Na2Cd3Te4 (P-43m): setting the lattice parameter a by means of the pressure

A search was made for the pressure at which the lattice parameter a of Na2Cd3Te4 (P-43m) equals 6.7095 Å to within 0.0050 Å, using PBEsol as implemented in VASP. Calculations are available only at 0, 0.5, 1 and 1.5 GPa, so the search is confined to these settings.

Starting at 1 GPa, the calculation gives 6.6378 Å. Because pressure usually shortens the lattice parameters, a result that is too low points to the side of the range where 0 GPa lies, and the run at that setting gave 6.7077 Å. This is close enough to the target of 6.7095 Å, and the search ended after two runs.